### Pressure as a route to a target mean nearest-neighbour distance in AgW (CsCl type)

Calculations with EAM in LAMMPS 22 Jul 2025 serve to find the pressure that brings the mean nearest-neighbour distance of AgW (CsCl type) to 2.764 Å, to within 0.001 Å. Calculations are available only at 0, 2, 4 and 8 GPa, so the answer must be chosen from these settings.

A first calculation at 0 GPa yields 2.777 Å.

Because pressure usually brings the atoms closer together, a value that is too high calls for a move to 4 GPa. That setting gives 2.764 Å.

The result is within the tolerance, which ends the search after two runs.